Which biaxial strain in the (001) plane gives LuH2 (fluorite) the wanted mean nearest-neighbour distance

I looked for the biaxial strain in the (001) plane at which the mean nearest-neighbour distance of LuH2 (fluorite) comes to 2.156 Å, within 0.001 Å, using PET-OMat-S in UPET. Runs are possible only at -3, -2, -1 and 0 %.

I started at 0 %, which gives 2.172 Å.

The value so far is too high. Since stretching a crystal usually moves its atoms apart, the next run was −2 %, which gave 2.156 Å.

This meets the target of 2.156 Å within the tolerance, and the search stops after two runs.